This section locates, by r2SCAN calculations in the unnamed plane-wave code, the share of Rh replaced by V for which the lattice parameter a of Rh (fcc) equals 3.7999 Å within 0.0006 Å. Calculations are available only at 0, 3.7, 6.25 and 12.5 %.

The first run, at 12.5 %, gives 3.7870 Å. Because the first run, at the end of the range, produced a value below the target, the search continued on the only side left. The run at 3.7 % gave 3.7963 Å. From the last two runs, a linear estimate puts the target at about 0.3 %. The closest available setting is 0 %, which gives 3.7996 Å. The target of 3.7999 Å is thus met within the tolerance, and the search stops here.